I ask which of 12 crystals of space group R-3m has an effective electron mass of 0.51 mₑ, within 0.01 mₑ, and calculate the effective electron mass one candidate at a time with PBEsol in SIESTA 5.4.2. The band gap of each candidate is known from earlier calculations and is listed in the table below.

| candidate | band gap (eV) |
|---|---|
| Ba2PCl | 1.29 |
| Zr3Ge3N8 | 1.07 |
| KNaI2O8 | 2.33 |
| Li4CdP2 | 0.61 |
| ZrSn3S8 | 0.43 |
| Si3Ge3N8 | 2.52 |
| Mg2TeSe | 0.48 |
| Na2HCl | 3.91 |
| Zr3Si3N8 | 0.91 |
| CdSnF4 | 2.12 |
| RbKI2O8 | 2.60 |
| Zr3Sn3N8 | 1.69 |

I guide the selection by a trend seen in earlier results for crystals of space group R-3m: a larger band gap mostly comes with a larger effective electron mass.

For the first candidate, RbKI2O8, the calculation gives 0.76 mₑ. The result exceeds the target. I therefore choose Mg2TeSe, whose band gap is smaller at 0.48 eV, and obtain 0.23 mₑ. The last two results, joined by a straight line, place the target at a band gap of roughly 1.60 eV. I take Zr3Sn3N8, whose band gap of 1.69 eV is closest, and obtain 0.50 mₑ. I therefore take this crystal as the one I was looking for, since its result meets the target within the tolerance. In total I made three runs.